This search looks among 12 crystals of space group Pm-3m that contain nitrogen for one whose density is 7.4 g/cm³ within 0.4 g/cm³, calculating candidates one by one with PBE in VASP.

For each candidate, the mean atomic mass is already available, as shown in the following table.

```
candidate  mean atomic mass (u)
Ba3N2                     88.00
Li3GeN                    21.49
Zr3CN3                    46.81
Ca3TiN                    36.42
Si3N4                     20.04
Fe3N2                     39.11
Ta3N4                     85.55
Al3N2                     21.79
Ga3N2                     47.44
Si4N                      25.27
B3N2                      12.09
Ta3BN3                    85.10
```

Among crystals of space group Pm-3m that contain nitrogen, a higher mean atomic mass has mostly gone with a higher density in earlier results, which helped direct the search.

1. We begin with Si4N, which gives 3.2 g/cm³.
2. The value falls short of the target, so the next candidate has a higher mean atomic mass. This is Ga3N2, with 47.44 u, and it gives 5.4 g/cm³.
3. The result is below the target, so Ta3N4, with a higher mean atomic mass of 85.55 u, is calculated next and gives 12.5 g/cm³.
4. The result is above the target, so Ta3BN3, with a lower mean atomic mass of 85.10 u, is calculated next and gives 12.0 g/cm³.

The guiding rule, applied to the results gathered so far, narrows the mean atomic mass of the wanted crystal to the range from 47.44 u to 85.10 u. None of the candidates left to try falls within it, so the screening stops short of its aim, the nearest value being the 5.4 g/cm³ found for Ga3N2.